Crystals of three elements: looking for a suitable minimum direct gap

The question was which of 11 crystals of three elements has a minimum direct gap of 0.501 eV, to within 0.050 eV. I calculated the minimum direct gap for one candidate at a time with rSCAN in GPAW. These calculations start from structures relaxed earlier with PBE. The mean atomic mass of each candidate, which was already available, is shown in the table that follows.

| candidate | structure | mean atomic mass (u) |
|---|---|---|
| HfGeO4 | P-4m2 | 52.5 |
| K5Sr2As3 | I4/mmm | 59.5 |
| Si5GeN8 | Cc | 23.2 |
| HfGe3Sn4 | P3m1 | 108.9 |
| ZrSi2C3 | P6_3mc | 30.6 |
| Ga3As2P | P3m1 | 65.0 |
| Zn2In2O5 | P6_3/mmc | 48.9 |
| GaAlSb2 | R3m | 85.1 |
| TiSiO4 | Cmmm | 23.3 |
| YCuS2 | I-42d | 54.1 |
| GeSnO4 | Cmmm | 42.6 |

For crystals of three elements, previous results suggest that where the mean atomic mass is higher, the minimum direct gap is mostly smaller. I let that guide the search. First up was HfGe3Sn4, at 0.286 eV. Since the result is below the target, I picked GaAlSb2, whose mean atomic mass is lower, at 85.1 u. It came out at 0.494 eV. This crystal fits the target, so no further candidates needed checking.